The target is a film height of 2.962 Å for ZrSn3S8 (single layer), with an accepted deviation of 0.009 Å. The required biaxial strain in its plane is found from a series of PET-MAD-S 1.6 calculations in UPET. Runs are restricted to the settings -2.4, -1.2, 0, +1.2 and +2.4 %.

At -2.4 %, a value of 3.053 Å is obtained in the first run.

Because the first run was placed at the end of the available range and its value was too high, the search is restricted to the settings on one side. The next run uses -1.2 %, and 3.004 Å is obtained.

The last two runs are joined by a straight line, which meets the target at roughly -0.2 %. A run at 0 %, the nearest available setting, yields 2.957 Å.

The search therefore ends, the target of 2.962 Å having been reached within the tolerance after three runs.